For ZrTiI8 (C2), the volume per atom depends on biaxial strain in the (100) plane. The aim is a value of 38.7 Å³, within 0.1 Å³. The calculations are done with r2SCAN+D3(BJ) in GPAW. The settings at which a calculation may be performed are restricted to -1.5, -1, -0.5 and 0 %.

The search begins at 0 %. There the value is 39.3 Å³. So far the result was too high. It is known that stretching a crystal usually gives it more volume. That pointed to -0.5 % as the next setting. The run gave 39.0 Å³. A linear estimate puts the target near -1.00 %. The nearest setting available is -1 %. There the result is 38.7 Å³. The target is 38.7 Å³, and this is within the tolerance. We stop here.